# Which of the crystals that contain tantalum comes closest to a target formation energy?

Among 16 crystals that contain tantalum, one with a formation energy of -2.572 eV/atom, within 0.100 eV/atom, is to be found. Candidates are calculated one by one with PBE in GPAW 26.7.0. The mean atomic mass is already known for every candidate, as listed below.

```
candidate	structure	mean atomic mass (u)
Ta2AsP	Cm	117
TaPbS2	P6_3/mmc	113
HfTa4NbC4	C2/m	104
Ta2AuPd	Pmmm	166
HfTaMoC3	C2/c	82
TaW2Mo	P4/mmm	161
Ta2W	P4/mmm	182
Ta7NbC8	C2/m	91
TaNbO5	Pm	51
TaNiO4	Cmmm	51
TaNb5P6	Imm2	69
K2TaNbO6	R3m	45
TiTaAl2	I4/mmm	71
Ta3RuO8	Cmmm	64
TiTaGe2	Amm2	94
TiTa3	Fm-3m	148
```

Among crystals that contain tantalum, a higher mean atomic mass mostly goes with a higher formation energy, according to earlier results. This helps us choose the next candidate. We start with TiTaGe2. The calculation gives -0.297 eV/atom. Since the value is too high, we look for a lower mean atomic mass. K2TaNbO6, at 45 u, gives -2.591 eV/atom. The result fits the target of -2.572 eV/atom, so this is the crystal we wanted. In all, the search took two runs.